The aim here is to find the biaxial strain in the (0001) plane at which the strain normal to the plane of ZnCuSe2 (R3m) reaches 2.2 %, within 0.2 %. Calculations with PET-OMat-S in UPET provide the answer. Because runs can only be performed at -2, -1, +1 and +2 %, the question comes down to choosing among these settings.

To begin with, a run at +2 % gives -1.8 %. It is known that a crystal that is stretched in a plane usually gets thinner across it. Since the value found so far is too low, the search shifts accordingly to -1 %, where the result is 1.0 %. On a linear estimate, the target lies at about -2.3 %. The nearest setting that can be used is -2 %, and it gives 2.1 %. That falls inside the tolerance, which brings the search to a close.

For reference, all of these runs are collected here in the sequence in which they were made.

```
strain (%),normal strain (%)
2,-1.8
-1,1.0
-2,2.1
```